## Picking a candidate from crystals of space group Fm-3m that contain oxygen with a given effective hole mass

The question is which of 10 crystals of space group Fm-3m that contain oxygen has an effective hole mass of 1.261 mₑ, within 0.030 mₑ. The effective hole mass is calculated with PBE in SIESTA, one candidate at a time.

The band gap of every candidate is available from previous calculations, listed below.

| candidate | band gap (eV) |
|---|---|
| Ti2SnPbO6 | 1.301 |
| Sr2ZrTiO6 | 2.358 |
| BaTi2SnO6 | 1.495 |
| La2ScBiO6 | 0.407 |
| BaCaZr2O6 | 3.117 |
| Ba2TaAlO6 | 3.541 |
| Ba2ZrTiO6 | 2.262 |
| Ba2TaBiO6 | 2.767 |
| Ca2ZrTiO6 | 2.410 |
| Ba2ScTaO6 | 2.982 |

Earlier results for crystals of space group Fm-3m that contain oxygen show that those with a larger band gap mostly have a larger effective hole mass. That is a useful guide when choosing the next candidate.

I started with Ba2ZrTiO6, which gives 1.201 mₑ.

Too low. A larger band gap should help, so Ca2ZrTiO6 is next, with a band gap of 2.410 eV, and it gives 1.240 mₑ.

So this crystal is the one, found after two runs.